I looked for the biaxial strain in the (001) plane at which the mean nearest-neighbour distance of WMoSi3Ge (Cm) hits 2.6273 Å (tolerance 0.0010 Å), using PBEsol in VASP 6.6.1. Runs are only available at 0, +1, +2 and +3 %.

The first run, at 0 %, gives 2.5987 Å. Stretching a crystal usually moves its atoms apart. With the current value too low, that points to +1 %, and the run there gives 2.6089 Å. A straight line through the last two runs reaches the target at about +2.8 %. The nearest available setting is +3 %, which gives 2.6269 Å. That is close enough, so the search stops after three runs.

Every run above is in the table below, in the order it was made.

\begin{tabular}{lr}
\hline
strain (\%) & mean nearest-neighbour distance (Å) \\
\hline
0 & 2.5987 \\
1 & 2.6089 \\
3 & 2.6269 \\
\hline
\end{tabular}